The task is to find the strain along [010] under uniaxial stress at which CoNi2Cu (P2/m) has a volume per atom of 10.50 Å³, to within 0.01 Å³. The calculations use PBEsol in VASP 6.6.1. Only the following settings are available for runs: -2.4, -1.6, -0.8 and 0 %.

The run at 0 % comes first and gives 10.61 Å³. At this stage the value is too high. Physics helps with the next step: stretching a crystal usually gives it more volume. We therefore choose -0.8 %, which gives 10.57 Å³. A straight line through the last two runs reaches the target at about -2.20 %. The nearest available setting is -2.4 %, which gives 10.50 Å³. This result is close enough to the target of 10.50 Å³, and we stop here after three runs.